## InI (Cmcm): which pressure gave the lattice parameter c we were after

What we set out to find was the pressure that brought the lattice parameter c of InI (Cmcm) to 4.51 Å within 0.01 Å, using LDA calculations in GPAW. Only the settings 0, 1, 2, 3 and 4 GPa are admissible for the calculations.

Our first try was at 0 GPa, which came out at 4.58 Å. At this point the value was too high. We knew that pressure usually shortens the lattice parameters, so we moved to 1 GPa, which gave 4.51 Å. That fell inside the tolerance, and we were done after two runs.